The longitudinal speed of sound is to be 3.832 km/s, within 0.070 km/s, for one of 11 crystals of space group P4mm. Candidates are calculated singly with MACE-MPA-0, using MACE 0.3.16. The candidates and their volumes per atom, as found in earlier calculations, are given in the table.

```
candidate   volume per atom (Å³)
TiTaNbCo9                   12.0
Fe2Pd3Pt3                   14.9
K2Ca2SbAs                   35.5
HfTaNbRu3                   16.4
VIrRuGe                     13.8
CrFeNiCu                    11.5
SrZrRu2Si2                  20.4
MnAl2Mo3                    14.6
CdCoNiGe                    13.8
NiPtRu2                     13.7
TiTaNbRu9                   14.8
```

We are guided by earlier results for crystals of space group P4mm: where the volume per atom is larger, the longitudinal speed of sound is mostly lower.

The first candidate is SrZrRu2Si2. Its longitudinal speed of sound comes out at 5.101 km/s.

Too high. We therefore take K2Ca2SbAs, whose volume per atom is larger (35.5 Å³), and obtain 3.855 km/s.

The result agrees with the target of 3.832 km/s within the tolerance, so this is the crystal sought.